This search looks for the biaxial strain in the (0001) plane at which the in-plane stress of ZrHfS4 (P-3m1) equals 1.603 GPa, with a tolerance of 0.400 GPa. The calculations are done with PET-MAD-S 1.6+D3(BJ) in UPET 0.3.1. Calculations are available only at -2.4, -1.2, +1.2 and +2.4 %.

The search begins at +2.4 %, which gives 3.585 GPa. So far the result is too high. It is known that more stretching needs more tensile stress. The search therefore moves to -1.2 %, which gives -1.960 GPa. A straight line through the last two runs reaches the target at about +1.1 %. The nearest available setting is +1.2 %, which gives 1.841 GPa. This meets the tolerance. The search is complete.